Candidates among crystals of space group R-3c for a specified formation energy

Question: which of 10 crystals of space group R-3c reaches a formation energy of −1.3029 eV/atom, within 0.0500 eV/atom? I compute candidates one by one using PET-OMat-S in UPET 0.3.1. For each candidate, the volume per atom is already known from earlier calculations:

```
candidate  volume per atom (Å³)
NbAl5                     16.37
Lu2S3                     23.85
TaAl5                     16.39
VAl5                      15.38
KNaBr3                    33.52
Ni3C                       9.80
KLiBr3                    29.20
Pd2RuBi3                  22.42
Al5Cu                     15.63
Al5Ru                     15.05
```

For crystals of space group R-3c, earlier results show volume per atom and formation energy mostly moving in opposite directions: a larger volume per atom usually means a lower formation energy. I pick candidates accordingly.

Starting with VAl5, I obtain −0.1570 eV/atom.

That is too high, so I turn to a crystal with a larger volume per atom: KLiBr3, at 29.20 Å³. It gives −1.3105 eV/atom.

It matches the target of −1.3029 eV/atom, and I stop after two runs.